**Search among crystals of space group I-42d for a crystal with a specified band gap**

To identify a crystal with a band gap of 1.716 eV (tolerance 0.070 eV) among 12 crystals of space group I-42d, LDA (VWN) calculations were run in FLEUR for one candidate at a time. The geometries used here were taken from earlier relaxations with r2SCAN. The search was guided by the known mean atomic mass of each candidate, given in the table below.

| candidate | mean atomic mass (u) |
|---|---|
| ZnGeP2 | 50.0 |
| SiPbP2 | 74.3 |
| AlAgS2 | 49.7 |
| CuPN2 | 30.6 |
| CuSbN2 | 53.3 |
| CdSiP2 | 50.6 |
| In2SnTe | 119.0 |
| MgSiAs2 | 50.6 |
| CdGeAs2 | 83.7 |
| Lu2SnTe | 149.1 |
| AlAuS2 | 72.0 |
| CdSnAs2 | 95.2 |

For crystals of space group I-42d, previous results indicated that a higher mean atomic mass was mostly accompanied by a smaller band gap. This trend was used to choose the next candidate.

1. Starting with ZnGeP2, we obtained 1.088 eV.
2. The value was below the target. A crystal with a lower mean atomic mass, CuPN2 at 30.6 u, was calculated next and yielded 1.850 eV.
3. The result was too high, so a crystal with a higher mean atomic mass was chosen next: AlAgS2, with a mean atomic mass of 49.7 u. It gave 1.758 eV.

This crystal met the requirement, and the search ended after three runs.